The volume per atom of ZnCdSiGeO6 (R3) should reach 10.29 Å³, within 0.01 Å³. The strain along [0001] under uniaxial stress needed for this is found from PBEsol calculations in VASP. Calculations are available only at the following settings: 0, +1, +2 and +3 %.

At 0 %, the first run yields 10.22 Å³.

The result is too low, and because stretching a crystal usually gives it more volume, the next setting is +2 %. It yields 10.37 Å³.

The last two runs, joined by a straight line, meet the target at about +0.9 %. The run at +1 %, the nearest available, gives 10.29 Å³.

This meets the target of 10.29 Å³: +1 % gives 10.29 Å³, after three runs.